**Search for the share of Ga replaced by Sc that gives AlGa3O6 (R3) the wanted mean nearest-neighbour distance**

Here the question is at what share of Ga replaced by Sc the mean nearest-neighbour distance of AlGa3O6 (R3) comes to 1.97 Å within 0.01 Å, and it is answered by PBEsol calculations run in VASP. Runs are restricted to 0, 33.3, 66.7 and 100 %.

A value of 1.94 Å is obtained in the first run, at 66.7 %.

Because the value is too low and one point alone gives no direction, the next run is placed at 100 %. It yields 1.97 Å. Since this is within the tolerance, no further runs are needed, and the search is complete after two runs.